For Cr2AgTe4 (spinel), the biaxial strain in the (001) plane is varied until the volume per atom is within 0.02 Å³ of 25.62 Å³. The runs use PBEsol in VASP. No runs can be made at settings other than -1, -0.5, 0, +0.5 and +1 %.

The search begins at -0.5 %, which gives 25.52 Å³. The value so far is too low. Since stretching a crystal usually gives it more volume, the next setting is 0 %, which gives 25.61 Å³. This run is within the tolerance. No further settings are tried.